**Choice of biaxial strain in the (11-20) plane for a target mean nearest-neighbour distance of Zr2TaNbN4 (P-6m2)**

Runs with PET-OMat-S in UPET determine at which biaxial strain in the (11-20) plane the mean nearest-neighbour distance of Zr2TaNbN4 (P-6m2) comes to 2.242 Å, within 0.001 Å. Runs can be made at -0.75, 0, +0.75 and +1.5 % and at no other settings.

A first run at 0 % gives 2.239 Å.

As the value is too low and stretching a crystal usually moves its atoms apart, the next run uses +1.5 %. The result is 2.246 Å.

The last two runs, joined by a straight line, point to about +0.64 %. The nearest setting, +0.75 %, gives 2.242 Å.

This is within tolerance of the target, 2.242 Å, and the search ends after three runs.